Which share of Sn replaced by Hf gives SnS2 (Fd-3m) a formation energy of -1.15 eV/atom, within 0.07 eV/atom? We find out by calculation with PET-MAD-S 1.6 in UPET 0.3.1. Runs are available only at 0, 25, 50, 75 and 100 %.

We begin at 0 %. The result is -0.52 eV/atom. The first run used an extreme setting. Its value is too high. Only settings on one side remain. The next run uses 50 %. It gives -1.14 eV/atom. The result is close enough to -1.15 eV/atom. The search is complete after two runs.